## Finding the pressure that gives SeS (P2) a chosen minimum direct gap

The aim is to find the pressure at which SeS (P2) has a minimum direct gap of 1.228 eV, within 0.030 eV. Method: r2SCAN+rVV10 in VASP 6.6.1. Before these calculations, each structure was relaxed with PBE+D3(BJ). The available settings are 0, 1.5, 3 and 4.5 GPa, and no others can be run.

First run: 4.5 GPa, result 0.574 eV.

Starting at the extreme setting left a value that is too low. Every remaining setting lies on one side. The next run uses 3 GPa and gives 0.749 eV.

The last two results, joined by a straight line, hit the target at about −1.1 GPa. A run at 0 GPa, the nearest setting, gives 1.224 eV.

Close enough to the target. Search finished after three runs.

The table gives every run from this text in the order it was made.

| pressure (GPa) | minimum direct gap (eV) |
|---|---|
| 4.5 | 0.574 |
| 3 | 0.749 |
| 0 | 1.224 |